To find a shear modulus of 68.2 GPa, within 4.0 GPa, among 11 crystals with the rock-salt structure, we evaluate the candidates one at a time with rev-vdW-DF2 in VASP. The table below collects the mean nearest-neighbour distance of every candidate, taken from earlier calculations.

<table>
<tr><th>candidate</th><th>mean nearest-neighbour distance (Å)</th></tr>
<tr><td>SnS</td><td>2.91</td></tr>
<tr><td>PbS</td><td>2.98</td></tr>
<tr><td>MgS</td><td>2.60</td></tr>
<tr><td>GeS</td><td>2.71</td></tr>
<tr><td>TlI</td><td>3.49</td></tr>
<tr><td>ZnO</td><td>2.15</td></tr>
<tr><td>MgO</td><td>2.11</td></tr>
<tr><td>PbTe</td><td>3.26</td></tr>
<tr><td>CO</td><td>1.98</td></tr>
<tr><td>CuTe</td><td>2.73</td></tr>
<tr><td>CdO</td><td>2.37</td></tr>
</table>

Earlier results for crystals with the rock-salt structure show that those with a larger mean nearest-neighbour distance mostly have a lower shear modulus, and this guides the choice of the next candidate.

The first candidate is CO, and its shear modulus is 118.4 GPa. Since the value is too high, the search moves to MgS, whose mean nearest-neighbour distance is larger at 2.60 Å. Its result is 55.6 GPa. A linear estimate calls for a mean nearest-neighbour distance of about 2.48 Å. The nearest candidate still untried is CdO, at 2.37 Å, and its result is 48.3 GPa. The calculation for CdO departs from the target instead of approaching it. Other factors besides the mean nearest-neighbour distance clearly play a part, and the search proceeds. Since the value is too low, the search moves to MgO, whose mean nearest-neighbour distance is smaller at 2.11 Å. Its result is 128.4 GPa. The linear estimate from the two latest results points to a mean nearest-neighbour distance near 2.31 Å. The closest remaining candidate is ZnO, at 2.15 Å, which yields 66.7 GPa. This matches the target of 68.2 GPa, and the search stops after five runs.